Adjustment of the minimum direct gap of SiGe3 (R3m) by variation of thickness of a hydrogen-capped film with (11-20) faces

At which thickness of a hydrogen-capped film with (11-20) faces does SiGe3 (R3m) attain a minimum direct gap of 0.943 eV, within 0.030 eV? The question was addressed by a series of LDA calculations in GPAW 26.7.0. Runs can be carried out at 5.9, 7.9, 9.8 and 11.8 Å and at no other settings.

Starting at 7.9 Å gave 1.095 eV. The value exceeds the target, and with a single point the direction of change is unknown. A second calculation at 5.9 Å gave 1.397 eV. The step was in the wrong direction. A run at 9.8 Å, on the other side, resulted in 0.926 eV. This lies within the tolerance, and the search was completed.